# Searching among crystals that contain cadmium for a given band gap

Which of the 10 crystals that contain cadmium has a band gap of 1.619 eV, within 0.070 eV? We calculate the band gap of one candidate after another with r2SCAN in GPAW 26.7.0. The following table gives the formation energy of every candidate, as found in earlier calculations.

| candidate | structure | formation energy (eV/atom) |
|---|---|---|
| CdSiTeC | R3m | 0.5720 |
| Cd7Pb | P4/mmm | 0.0517 |
| ZnCdC2O6 | R-3 | −1.5487 |
| ZnCd2WN4 | Pc | −0.2226 |
| CdCu2SnTeSe3 | Amm2 | −0.3928 |
| CdPbSeS | R3m | −0.6313 |
| Cd4TeSeS2 | P1 | −0.7160 |
| Cd6HgTe6Se | Cm | −0.5368 |
| Cd7Ge | P4/mmm | 0.0996 |
| Mg2Cd2HgTe2Se3 | P1 | −0.8214 |

Among crystals that contain cadmium, a higher formation energy has mostly gone together with a smaller band gap in earlier results. This trend, which we apply only within crystals that contain cadmium, guides our choice.

1. Beginning with CdPbSeS, we find a band gap of 1.024 eV.
2. The result is too low, so we pick Mg2Cd2HgTe2Se3, which has a lower formation energy of −0.8214 eV/atom. Its calculation gives 1.401 eV.
3. The value is too low. A lower formation energy should help, so we take ZnCdC2O6, whose formation energy is −1.5487 eV/atom, and obtain 3.965 eV.

After three runs, the search stops without finding the crystal it was meant to find. The rule behind the search and the values obtained so far place the wanted formation energy between −1.5487 eV/atom and −0.8214 eV/atom, but no remaining candidate has a formation energy in that range. Of the crystals computed, Mg2Cd2HgTe2Se3 came closest, with 1.401 eV.